Which of 15 crystals of space group R-3m has a minimum optical phonon frequency of 178.31 cm⁻¹, within 7.00 cm⁻¹? Candidates are calculated one at a time with vdW-DF-cx in SIESTA.

Earlier calculations provide the mean nearest-neighbour distance for every candidate. The following table collects these values.

| candidate | mean nearest-neighbour distance (Å) |
|---|---|
| C | 1.440 |
| Sb2S3 | 2.744 |
| GaInBi2 | 3.017 |
| Sb2Se3 | 2.872 |
| Cu3AgO2 | 1.892 |
| Ba2CuO2F | 2.241 |
| Ca2N | 2.410 |
| GaCuO2 | 1.897 |
| Ca2O | 2.445 |
| Sb2Te3 | 3.068 |
| GaAgO2 | 2.036 |
| ScAlN2 | 2.122 |
| NaBiS2 | 2.875 |
| K5ICl4 | 3.204 |
| TaNbC2 | 2.224 |

For crystals of space group R-3m, earlier results link the mean nearest-neighbour distance to the minimum optical phonon frequency. Those with a larger mean nearest-neighbour distance mostly have a lower minimum optical phonon frequency. The search makes use of this trend. The first candidate is Sb2S3, with a minimum optical phonon frequency of 62.24 cm⁻¹. Since the value is too low, Ca2N is taken next for its smaller mean nearest-neighbour distance of 2.410 Å. The result is 173.87 cm⁻¹. The crystal therefore meets the target. No further candidates were examined.